**Net spin moment per atom among crystals of space group Pmmm that contain platinum**

Question: which of 12 crystals of space group Pmmm that contain platinum has a net spin moment per atom of 1.60 μB, within 0.05 μB? The net spin moment per atom is calculated with PBEsol in GPAW 26.7.0, one candidate at a time. We start from known values. Earlier calculations give the following density of states near the Fermi level for the candidates:

```
candidate    DOS within 0.2 eV of the Fermi level (states/eV per atom)
Co2PdPt                                                          1.156
FeCo2Pt                                                          0.999
AlCoNiPt                                                         1.028
Fe2PdPt                                                          0.639
FeCoPtRh                                                         1.184
NiPtRhRu                                                         1.678
Fe3Co3Pt2                                                        1.036
FeNiPt2                                                          1.072
Mn2NiPt                                                          0.610
MnFe2Ni2Pt3                                                      0.853
Fe2Ni2PdPt3                                                      0.860
CoNiCuPt                                                         1.366
```

Earlier results for crystals of space group Pmmm that contain platinum show a trend. Those with a higher density of states near the Fermi level mostly have a smaller net spin moment per atom. This guides the choice.

1. FeNiPt2 is calculated first. It gives 1.03 μB.
2. The last result is too low. So a crystal with a lower density of states near the Fermi level is next: MnFe2Ni2Pt3, with 0.853 states/eV per atom. It gives 1.42 μB.
3. Too low. Next comes a crystal with a lower density of states near the Fermi level, Fe2PdPt (0.639 states/eV per atom). Result: 1.62 μB.

The result is within the tolerance. The search ends with this crystal.